Screening crystals that contain mercury by bulk modulus

Here we search 12 crystals that contain mercury for a bulk modulus of 40.97 GPa, to within 2.00 GPa. Each candidate is calculated in turn with SevenNet-0, using SevenNet.

Earlier calculations already give the volume per atom of each candidate:

```
candidate     structure  volume per atom (Å³)
MgHg5Se3S3         P3m1                 28.25
CdHgTeS             R3m                 31.41
Zn2CdHgS4          P3m1                 23.30
Zn6Hg2SeS7         P3m1                 22.22
Be7HgTe2S6         P3m1                 17.74
Mg2Hg3SeS4          R3m                 26.24
ZnHg2Te2S          Imm2                 30.85
Mg6HgO7          I4/mmm                 10.72
Mg7HgTe8             Pm                 34.80
CaHgC2O6            R-3                 12.78
Hg2SeS            P-4m2                 28.93
HgSe        zinc blende                 30.87
```

Previous results for crystals that contain mercury point to a simple pattern. Where the volume per atom is larger, the bulk modulus is mostly lower, and the search follows that.

Candidate one is Mg7HgTe8, and it gives 35.71 GPa.

Too low, so the next pick has a smaller volume per atom. That is CdHgTeS, at 31.41 Å³, and it comes out at 37.41 GPa.

Using a linear estimate, a volume per atom of about 24.31 Å³ should hit the target. The best match left is Zn2CdHgS4, with 23.30 Å³, and its result is 56.11 GPa.

By a straight line through the two latest points, the target corresponds to a volume per atom of about 29.87 Å³. We pick Hg2SeS, at 28.93 Å³, and get 44.45 GPa.

Joining the last two results with a straight line suggests a volume per atom near 30.61 Å³. Among those left, ZnHg2Te2S is nearest with 30.85 Å³. It comes out at 39.05 GPa.

With 39.05 GPa, the crystal ZnHg2Te2S meets the target. That took five runs in total.